Among 13 crystals of space group Cmmm, we look for a maximum zone-centre phonon frequency without LO shift of 475.00 cm⁻¹. Anything within 20.00 cm⁻¹ will do. The maximum zone-centre phonon frequency without LO shift comes from SevenNet-l3i5 calculations in SevenNet 0.13.0, done for one candidate after another. Each candidate's volume per atom is known from earlier calculations. The table lists them.

```
candidate   volume per atom (Å³)
ZrHfN                     15.967
ScTaO4                    12.203
RbBaFe4As4                20.297
RuGeO4                    10.380
Ba3MgSi8                  24.492
ZrTi2C                    15.898
Al4TeSeO4                 13.046
Ti2VWO8                   11.101
Ba3HfSn2O9                14.730
Cu5AgPt2                  13.671
NbRuO4                    11.499
Co3IrSi8                  13.415
HfTi2Pb3O9                13.206
```

We can use a trend seen in crystals of space group Cmmm. Those with a larger volume per atom mostly have a lower maximum zone-centre phonon frequency without LO shift.

Our first calculation is for ScTaO4. It gives 788.96 cm⁻¹.

Too high, so the next pick has a larger volume per atom. That is RbBaFe4As4, at 20.297 Å³, and it comes out at 273.87 cm⁻¹.

A linear estimate from the last two results points to a volume per atom near 17.136 Å³. The closest remaining candidate is ZrHfN, with 15.967 Å³. Its result is 473.16 cm⁻¹.

That is our crystal. In total we made three runs.